The aim is to find the pressure at which ZrHfSi2O8 (I-4m2) has a change in volume per atom of -7.186 %, to within 0.300 %. Calculations were performed with WC using SIESTA 5.4.2. Results exist for the settings 5, 10, 15 and 20 GPa only. Intermediate settings were not computed.

The search begins at 15 GPa, where the result is -5.575 %. The value is too high, and a single point does not indicate the direction of change. A second run at 10 GPa gives -3.894 %.

A linear estimate from the last two results places the target near 19.8 GPa. The closest setting, 20 GPa, gives -7.120 %. As the result falls within the tolerance, the search is complete.

A complete list of the runs described above follows, arranged in the order of execution.

```
pressure (GPa)	change in volume (%)
15	-5.575
10	-3.894
20	-7.120
```